Target for MgZn5O6 (P3m1): band gap of 1.73 eV, tolerance 0.05 eV. The setting varied is share of Zn replaced by Cd. Calculations use HSE06@PBE in GPAW 26.7.0. Before this step, each structure was relaxed with PBE. The grid of settings is fixed at 0, 20, 60 and 80 %, so every run has to use one of these.

At 60 % the result is 1.62 eV. Too low, and the direction is not yet known. Second run at 80 %: 1.41 eV. Direction reversed. Run at 20 % returns 1.89 eV. No setting meets the target. 20 % and 60 % are neighbours, and 1.73 eV lies between their results, but neither result is within tolerance. The closest is 60 % at 1.62 eV. A straight line between the two results reaches 1.73 eV at about 44 %.